## Picking a crystal with a set minimum direct gap from crystals that contain silicon

To find a crystal among 12 crystals that contain silicon with a minimum direct gap of 1.0 eV (within 0.2 eV), I calculated candidates one at a time using PW91 in SIESTA.

The table below lists the mean nearest-neighbour distance of each candidate, as known from earlier calculations.

```
candidate	structure	mean nearest-neighbour distance (Å)
SiSn	P3m1	2.55
Si2Ge	P-3m1	2.39
SiSn	zinc blende	2.64
ZrSiO4	I4_1/a	1.75
HfSiO4	I4_1/a	1.75
Si3GeO8	Pmmm	1.81
ZnSiO3	C2/m	1.78
Si3N4	Fd-3m	1.82
Si2CO6	C222	1.50
MgSiAs2	I-42d	2.46
Si3GeO8	P-4	1.66
Ca2TiSiO6	Fm-3m	1.98
```

Going by earlier results for crystals that contain silicon, those with a larger mean nearest-neighbour distance mostly have a smaller minimum direct gap. This guides which one to try.

1. A first run on SiSn (P3m1) yields 0.3 eV.
2. Since the result is below the target, I picked Si2Ge, with a smaller mean nearest-neighbour distance of 2.39 Å, and got 1.1 eV.

Close enough: this is the crystal that was wanted.